Target maximum atomic spin moment for Li2V3MnO8 (R3m): search over pressure

The question for Li2V3MnO8 (R3m) is which pressure gives a maximum atomic spin moment of 4.17 μB within 0.01 μB. Runs with PW91 in SIESTA settle it. All crystals entered the calculations in structures previously relaxed with PBE. Only the settings 0, 2, 4 and 8 GPa can be computed, and the search is restricted to them.

We start at 0 GPa and obtain 4.26 μB. Run one was made at the edge of the available settings. Its value was too high, which leaves settings on one side only. Setting 4 GPa comes next and gives 4.21 μB. From the last two runs, a linear estimate gives 7.2 GPa. At 8 GPa, the closest available setting, the result is 4.17 μB. The result is close enough to 4.17 μB, and no further runs are needed.

Table of runs to date, in the order performed:

| pressure (GPa) | max. spin moment of an atom (μB) |
|---|---|
| 0 | 4.26 |
| 4 | 4.21 |
| 8 | 4.17 |